The aim was to find which of 16 crystals of space group P1 has a formation energy of -0.6372 eV/atom to within 0.0500 eV/atom. Candidates were calculated one after another with the unnamed code at the HSE06 level. The following table lists the candidates together with their volume per atom, taken from earlier calculations.

\begin{tabular}{lr}
\hline
candidate & volume per atom (Å³) \\
\hline
GaAg2BSe3S & 21.2 \\
Al8Ag3Au4Pt & 16.9 \\
In2Cu2TeSeS2 & 24.5 \\
ZnCu2GeTe2Se2 & 24.7 \\
Al5GaIn2Sb4As4 & 28.0 \\
Ti3GeN4O2 & 15.8 \\
ZnCu2GeTe3Se & 26.1 \\
Zn2HgS3 & 19.8 \\
AlInCu2SeS3 & 20.8 \\
InCuTeS & 25.7 \\
ZrTiV2O8 & 10.5 \\
Al8AgAu4Pt3 & 16.6 \\
Zn2HgSe3 & 22.7 \\
ZnGa2CdCu2S6 & 20.1 \\
ScAlCu2SeS3 & 20.7 \\
ZnBeTeSe & 22.8 \\
\hline
\end{tabular}

Candidates were selected with the help of earlier results for crystals of space group P1, which show that a larger volume per atom mostly coincides with a higher formation energy. Initially, ZnCu2GeTe2Se2 was calculated, and its formation energy was found to be -0.3912 eV/atom. A crystal with a smaller volume per atom was required, since the result was too high. For ZnBeTeSe, with 22.8 Å³, the calculation yielded -0.6486 eV/atom. With this value, the crystal sought was found, and no further candidates were examined.